Among 13 crystals of four elements, one with a longitudinal speed of sound of 4.9 km/s ± 0.1 km/s is sought. Each candidate is calculated in turn, using PET-MAD-S 1.6 in UPET.

Volume per atom from earlier calculations, by candidate:

```
candidate,structure,volume per atom (Å³)
Be2InCuS4,I-42m,17.54
CuAgAuSn,P3m1,18.09
Sr4Al3InSn4,P3m1,29.65
Y2Sc2InN5,Immm,12.97
ZrTi2SnS8,C2/m,21.92
Cd8Te3Se3S2,Pm,30.18
ScInAg2S4,I-4,24.40
Na2Mg2SbAs,Pmma,25.00
Ga2InAsP2,Imm2,22.81
SrCa3Zn2As4,Amm2,28.93
Li4Zn4SbP3,P-43m,16.83
CdHg3SeS3,Amm2,26.82
HfVSiN,R3m,13.18
```

Guide for the choice: in earlier results on crystals of four elements, those with a larger volume per atom mostly had a lower longitudinal speed of sound.

The first candidate is ScInAg2S4, with a longitudinal speed of sound of 4.0 km/s. The value is too low. ZrTi2SnS8, with a smaller volume per atom of 21.92 Å³, comes next and gives 5.0 km/s. This crystal is the one sought. Search complete.